Exercise: at which biaxial strain in the (001) plane does the volume per atom of Ba2ZnHgO4 (P4/mmm) reach 19.41 Å³, within 0.06 Å³? Calculations with PBE+D3 in SIESTA answer this. The search is restricted to -2, -1, 0, +1 and +2 %, since no other settings can be run.

The first run, at −2 %, gives 18.32 Å³. Because stretching a crystal usually gives it more volume, a result that is too low calls for 0 % next. It gives 18.90 Å³. By a straight line through the last two runs, the target lies at about +1.8 %. Running +2 %, the closest available, yields 19.45 Å³. This is within the tolerance, and the search stops here, after three runs.